Among 14 crystals that contain germanium, we seek a crystal whose effective electron mass equals 0.370 mₑ to within 0.020 mₑ. Candidates are calculated one after the other with LDA, using GPAW 26.7.0. The structures used here are those obtained earlier by relaxation with r2SCAN. The minimum direct gap of each candidate is known from earlier calculations and is listed in the following table.

| candidate | minimum direct gap (eV) |
|---|---|
| SiGe2 (Imma) | 0.34 |
| Ag2GeS3 (Cmc2_1) | 0.53 |
| GeSeS (I2_12_12_1) | 1.82 |
| ZnGe2O5 (P-1) | 2.12 |
| Li2GeS3 (Cmc2_1) | 2.55 |
| BaGe2O5 (P-1) | 2.22 |
| Hf2GeSnO8 (Cm) | 2.74 |
| AlGeP (P3m1) | 0.98 |
| Si6Ge3Sn3N16 (P1) | 2.65 |
| Mg2HfGeO6 (Cc) | 3.22 |
| HfGeO4 (Cmmm) | 1.49 |
| Mg2TiGeO6 (Cc) | 3.75 |
| Si4GeC5 (P3m1) | 2.96 |
| Zn2GeSnO6 (R3) | 1.46 |

The selection relies on a trend found earlier for crystals that contain germanium: a larger minimum direct gap mostly accompanies a larger effective electron mass.

Starting with ZnGe2O5, one obtains 0.250 mₑ.

Being below the target, the result points to a crystal with a larger minimum direct gap. For Si6Ge3Sn3N16, with 2.65 eV, the calculation gives 0.358 mₑ.

The crystal sought has thereby been found, after two runs in total.